The aim here is to find the pressure for which SnSiO4 (Pmmm) has a lattice parameter b of 6.2224 Å, within 0.0100 Å, using r2SCAN calculations in VASP. Runs are limited to 0, 5, 10 and 20 GPa, and no intermediate settings are available.

The first run, at 0 GPa, gives 6.3474 Å. Physically, pressure usually shortens the lattice parameters. As the value so far is too high, the next run was made with 5 GPa, which yields 6.2990 Å. From the last two runs, a linear estimate puts the target at roughly 12.9 GPa. The run at 10 GPa, the nearest available setting, gives 6.2562 Å. Since the last step moved toward the target but fell short, the next setting is 20 GPa, further along. The result is 6.1824 Å. No setting meets the tolerance. The target of 6.2224 Å lies between the results for the neighbouring settings 10 GPa and 20 GPa, but neither is close enough. The closer of the two is 10 GPa, with 6.2562 Å, and a straight line between the two results reaches the target at about 14.6 GPa.